This search covers 13 single layers. The goal is an in-plane Young's modulus of 46 N/m, within 4 N/m. Candidates are calculated one at a time with PBE in GPAW 26.7.0.

The mean nearest-neighbour distance of each candidate was calculated earlier. The next table gives these values.

| candidate | mean nearest-neighbour distance (Å) |
|---|---|
| ScBiTeSe2 | 2.8168 |
| ZrSe2 | 2.7010 |
| WMoTe4 | 2.7486 |
| TaWSeS3 | 2.4586 |
| SnIBr | 3.0950 |
| WTeS | 2.5357 |
| ZnSe | 2.5302 |
| MnI2 | 2.9167 |
| SnO2 | 2.1146 |
| SiC | 1.7913 |
| PtTe2 | 2.7011 |
| Y2Te3 | 3.0303 |
| PbCl2 | 2.9385 |

Earlier data on single layers help here. In these, the in-plane Young's modulus is mostly lower where the mean nearest-neighbour distance is larger. This tells us which candidate to try.

The first candidate is WMoTe4. Its in-plane Young's modulus comes out as 83 N/m. The last result is too high. We therefore try SnIBr, whose mean nearest-neighbour distance of 3.0950 Å is larger. This gives 15 N/m. Draw a straight line through the last two points. It meets the target at a mean nearest-neighbour distance of about 2.9371 Å. We take PbCl2, with 2.9385 Å, which gives 16 N/m. The last result is too low. We therefore try ScBiTeSe2, whose mean nearest-neighbour distance of 2.8168 Å is smaller. This gives 62 N/m. The last two results give a linear estimate. The target should lie at a mean nearest-neighbour distance of about 2.8591 Å. Among those left, MnI2 is closest at 2.9167 Å. It yields 27 N/m. The search ends here without a match. Based on the results so far and the rule that guided the search, the wanted crystal should have a mean nearest-neighbour distance between 2.8168 Å and 2.9167 Å. None of the untried candidates has a mean nearest-neighbour distance in that range. The closest result was that of ScBiTeSe2, with 62 N/m. The search took five runs in total.